I looked for the pressure that brings the density of Sc5In2N7 (I4/mmm) to 5.685 g/cm³, within 0.010 g/cm³, using PBEsol in SIESTA. For reference, the setup only allows runs at 0, 3, 6 and 9 GPa.

I started at 0 GPa and got 5.595 g/cm³.

The current value is too low, and pressure raises the density. That makes 6 GPa the sensible next step. It gave 5.759 g/cm³.

The linear estimate from the last two runs is about 3.3 GPa. I used the nearest available setting, 3 GPa, and got 5.679 g/cm³.

That meets the target: 3 GPa gives 5.679 g/cm³, against 5.685 g/cm³, after three runs.